For FeNi2Ge (P4/mmm), the question is which biaxial strain in the (001) plane brings the density of states near the Fermi level to 0.81 states/eV per atom, within 0.01 states/eV per atom. Runs with PBEsol in VASP 6.6.1 settle it. For this question the available settings are -2, -1, 0, +1 and +2 %, and the answer must be drawn from among them.

Starting at 0 %, we find 0.75 states/eV per atom. That lies below the target, but from one point we cannot yet tell the direction. A second run at -1 % gives 0.74 states/eV per atom. The last step went the wrong way, so the next run is made on the other side, at +2 %. It gives 0.81 states/eV per atom. The target of 0.81 states/eV per atom is thus met within the tolerance, and the search ends.